We search 10 crystals that contain aluminium for one with a minimum direct gap of 1.7 eV, within 0.1 eV. Each candidate is calculated separately with PBEsol in ABINIT. Before the calculations, the structures were relaxed with PBE.

The table lists the known mean atomic mass of every candidate.

| candidate | structure | mean atomic mass (u) |
|---|---|---|
| InAlN2 | Pmn2_1 | 42 |
| Al2In3BN6 | P31m | 41 |
| GaAlP2 | R3m | 40 |
| AlInAsP | P3m1 | 62 |
| Al2CO | P-6m2 | 20 |
| Al3Sb2As | P3m1 | 67 |
| ScAl3N4 | P3m1 | 23 |
| AlGaSbP | R3m | 62 |
| AlGaInP3 | P3m1 | 51 |
| Al5GaIn2N8 | P3m1 | 34 |

We use a trend from earlier results for crystals that contain aluminium: where the mean atomic mass is higher, the minimum direct gap is mostly smaller. First candidate: Al2In3BN6, with 0.8 eV. Too low. Next is Al2CO, whose mean atomic mass is lower, at 20 u. The result is 1.7 eV. The result meets the target of 1.7 eV, so this is our crystal.